Problem: at which biaxial strain in the (111) plane does the band gap of Be4TeO7 (F-43m) reach 1.458 eV, within 0.007 eV? We answer this with PBEsol calculations in VASP 6.6.1. Calculations are available only at the following settings: -1.5, -1, -0.5 and 0 %.

To start, we try 0 %, which gives 1.411 eV. Since the opening run sat at an end of the available settings and fell short of the target, the search can move in one direction only. The next candidate is -1 %, which yields 1.509 eV. From a linear estimate based on the last two results, the target lies near -0.48 %. At -0.5 %, the closest setting, the result is 1.461 eV. That value lies close enough to the target of 1.458 eV, and the search stops after three runs.